Calculations with PBEsol, run in VASP 6.6.1, are used to locate the biaxial strain in the (11-20) plane at which the density of HgCdSe2 (P3m1) comes to 7.08 g/cm³, with a tolerance of 0.01 g/cm³. Calculations are available at -4.5, -3, -1.5 and 0 % and at no other settings.

The search opens with a run at -3 %, which gives 6.99 g/cm³. It is known that stretching a crystal usually lowers its density. Given a value that is too low, the search turns to -4.5 %, where the result is 7.08 g/cm³. Here the result agrees with the target of 7.08 g/cm³ to within the tolerance, and the search closes after two runs.